This search goes through 11 crystals of space group P2_1/m to find a minimum direct gap of 1.550 eV within 0.200 eV. The calculations use r2SCAN+D3(BJ) in the unnamed code, one candidate at a time. Earlier calculations provide the volume per atom for every candidate. The following table collects these values.

| candidate | volume per atom (Å³) |
|---|---|
| GeSn2N4 | 15.1 |
| Lu2Si2O7 | 12.2 |
| Sc2Si2O7 | 11.1 |
| ZrS3 | 20.8 |
| SnH9C3I | 13.5 |
| TiS3 | 18.4 |
| SrAgBiSe3 | 26.9 |
| SnH9C3Br | 12.2 |
| V2O5 | 11.2 |
| ThTe3 | 35.8 |
| PbH9C3Cl | 11.7 |

Earlier results for crystals of space group P2_1/m show that those with a larger volume per atom mostly have a smaller minimum direct gap. This guides the choice among the candidates.

Candidate 1 is SnH9C3I. Its minimum direct gap is 4.451 eV. Since the value is too high, SrAgBiSe3 is taken next for its larger volume per atom of 26.9 Å³. The result is 1.287 eV. The result is below the target. A smaller volume per atom is chosen next: ZrS3, with 20.8 Å³, which gives 1.553 eV. The crystal therefore meets the target. No further candidates were examined.